What we want is the biaxial strain in the (001) plane at which Li2CdSnS4 (Pmn2_1) has a volume per atom of 23.160 Å³, give or take 0.050 Å³. To find it, we run r2SCAN calculations in the unnamed code. Before guessing, remember that the setting can only be 0, +1.2, +2.4 and +3.6 %, because those are the runs we are able to do.

Our first run is at 0 %, and it returns 22.833 Å³.

So far the result is too low. We know that stretching a crystal usually gives it more volume. That points us to +1.2 %, which comes out at 23.194 Å³. That is within the tolerance, so we stop.